We search for the pressure that brings the change in volume per atom of Pb5Te4S (I4/mmm) to −4.6 % within 0.2 %, using PBE in VASP 6.6.1. Runs are available at 0.5, 1, 1.5 and 2 GPa and at no other setting.

We start at 1.5 GPa and obtain −3.4 %. The result is too high. One point does not fix the direction, so we test 0.5 GPa, which yields −1.2 %. A straight line through the two latest points meets the target near 2.05 GPa. At 2 GPa, the closest available setting, we obtain −4.5 %. That meets the target of −4.6 % within the tolerance, and the search stops after three runs.